Goal: an entropy at 298 K of 19.4 J/(K·mol of atoms) ± 0.2 J/(K·mol of atoms) for ScAl3 (Cu3Au type), by varying the pressure. Calculations: PBEsol, VASP 6.6.1. Runs can be made at 0, 5, 10, 15 and 20 GPa only.

Start at 0 GPa, which gives 23.4 J/(K·mol of atoms).

Since the first run, at an end setting, already gave a value that is too high, only one side is left. Next: 10 GPa, giving 20.4 J/(K·mol of atoms).

A linear estimate puts the target at about 13.3 GPa, so 15 GPa is next and gives 19.4 J/(K·mol of atoms).

This is within the tolerance of the target, so the search ends.